# Which of the crystals that contain magnesium comes closest to the wanted formation energy

Among 12 crystals that contain magnesium, one is sought whose formation energy equals -1.145 eV/atom to within 0.080 eV/atom. Candidates are calculated one by one with SevenNet-l3i5 in SevenNet.

Earlier calculations give the mean nearest-neighbour distance for every candidate. The values are as follows.

```
candidate,mean nearest-neighbour distance (Å)
Mg2Zn3TeSe4 (R3m),2.5379
Mg14SiPb (Amm2),3.0904
MgCd3Sn2O6 (P3m1),2.1900
MgZnCdO3 (P1),2.0332
MgZn2CdS4 (P3m1),2.4000
Sr3MgNb2O9 (P-3m1),2.1614
CaMgSi2O6 (C2/c),1.7458
MgCd5Se3S3 (P3m1),2.5892
Mg2SiSnO6 (Cm),1.8480
MgZn2HgS4 (P3m1),2.4143
MgCd2O3 (Cm),2.0914
Mg5Zn2S7 (Immm),2.5908
```

In earlier results for crystals that contain magnesium, the mean nearest-neighbour distance and the formation energy mostly rise together: a larger mean nearest-neighbour distance comes with a higher formation energy. The search uses this. The calculation for MgZn2CdS4, the first candidate, yields -0.902 eV/atom. The result exceeds the target. The next candidate should have a smaller mean nearest-neighbour distance, and Sr3MgNb2O9, at 2.1614 Å, is chosen. It yields -2.862 eV/atom. This is too low, so a crystal with a larger mean nearest-neighbour distance is next: MgCd3Sn2O6, with 2.1900 Å. It gives -1.197 eV/atom. This crystal fulfils the condition. The search ends after three runs.